Target: a band gap of 5.715 eV for BN (P-6m2), within 0.200 eV. I vary the share of B replaced by Ga and calculate with HSE06, using VASP. The geometries come from an earlier r2SCAN+rVV10 relaxation. Runs are possible at 0, 16.7, 50, 83.3 and 100 % only.

The first run, at 83.3 %, gives 3.090 eV. The result is too low. With only one point I do not know which way to move, so I run 50 %: 3.917 eV. The last step went the right way, only not far enough. At 0 % the result is 5.668 eV. 0 % meets the target with 5.668 eV. I needed three runs.

All runs described above are listed below in the order I made them.

| share replaced (%) | band gap (eV) |
|---|---|
| 83.3 | 3.090 |
| 50 | 3.917 |
| 0 | 5.668 |